# Controlling the in-plane stress of MoSe2 (P6_3/mmc) through the biaxial strain in the (0001) plane

A search was made for the biaxial strain in the (0001) plane at which the in-plane stress of MoSe2 (P6_3/mmc) equals -3.5 GPa to within 0.6 GPa, using MACE-MPA-0+D3(BJ) as implemented in MACE. Calculations are available only at -3, -1.5, +1.5 and +3 %, so the search is confined to these settings.

The first calculation, at +1.5 %, gives 2.7 GPa. Because more stretching needs more tensile stress, a result that is too high points to the side of the range where -3 % lies, and the run at that setting gave -7.3 GPa. A straight line through the last two results reaches the target at about -1.3 %. The nearest available setting is -1.5 %, which gives -3.4 GPa. This lies within the tolerance, and the search ended there.

The complete series of runs, in the order in which it was carried out, is given in the following table.

```
strain (%)	in-plane stress (GPa)
1.5	2.7
-3	-7.3
-1.5	-3.4
```